Which of the crystals of space group P-3m1 has the wanted volume per atom

Among 12 crystals of space group P-3m1, a crystal with a volume per atom of 12.2 Å³, within 0.4 Å³, is sought. Each volume per atom comes from a PBE+U calculation in VASP 6.6.1, done one candidate after another.

The mean atomic mass of each candidate is already known and is listed below.

| candidate | mean atomic mass (u) |
|---|---|
| Sr5VCr4O14 | 38.4 |
| NiAg2O2F | 54.2 |
| Cs2LiCrF6 | 43.9 |
| FeHg2F6 | 63.4 |
| RbCoF3 | 40.3 |
| AlNi2F9 | 26.3 |
| K2Ni2Bi2O7 | 55.8 |
| Rb2Fe2Bi2O7 | 62.5 |
| Ba5V3Ni2O15 | 47.9 |
| Eu3Tl4Si6 | 110.9 |
| Sr5V4O15 | 36.7 |
| ScAlCu2O4 | 32.9 |

The choice is guided by earlier results for crystals of space group P-3m1: those with a higher mean atomic mass mostly have a larger volume per atom.

First, ScAlCu2O4 is calculated, giving 11.7 Å³. Sr5V4O15 follows, as its mean atomic mass of 36.7 u is higher and the last result was too low. The result is 12.3 Å³. This is within the tolerance of the target, so this crystal is the one sought.